We want the pressure that brings the mean nearest-neighbour distance of LuNi2B2C (I4/mmm) to 1.848 Å, with a tolerance of 0.001 Å. To find it, we run calculations with PBE in the unnamed plane-wave code at several settings. For this exercise, a calculation can be done at 0, 2, 4 and 6 GPa, but not in between or beyond these values.

Run one is at 4 GPa and yields 1.837 Å.
The value so far is too low. Since pressure usually brings the atoms closer together, the next setting should be 2 GPa. It gives 1.843 Å.
A straight line through the last two runs reaches the target at about 0.3 GPa. The nearest available setting is 0 GPa, and it gives 1.849 Å.
This is within the tolerance, so the search ends here.